Finding the strain along [0001] under uniaxial stress at which CoPdSeO (R3m) reaches a wanted transverse strain

We look for the strain along [0001] under uniaxial stress at which CoPdSeO (R3m) has a transverse strain of -0.7 % (to within 0.1 %), using PBEsol in VASP. Runs can be performed at -1.5, -0.75, +0.75 and +1.5 %, but not at any intermediate setting.

We start at -0.75 %, which gives 0.4 %.

So far the value is too high. We know that a crystal that is stretched in one direction usually shrinks across it, so the search continues with +1.5 % and obtains -0.7 %.

The result falls within the tolerance, and no further runs are needed.